# Tuning the band gap of Cs2ScTlCl6 (Fm-3m) through the biaxial strain in the (001) plane

The task is to find the biaxial strain in the (001) plane at which Cs2ScTlCl6 (Fm-3m) has a band gap of 3.39 eV. A deviation of 0.01 eV is allowed. Each run uses PBEsol in VASP 6.6.1. The runs are limited to -0.8, 0, +0.8 and +1.6 %.

We start at 0 %. The result is 3.28 eV. The value is too low. To find the direction, we try −0.8 %. This gives 3.22 eV. Draw a straight line through the last two results. It meets the target near +1.47 %. The closest setting we can use is +1.6 %, which gives 3.39 eV. This value is close enough to the target. No further runs are needed.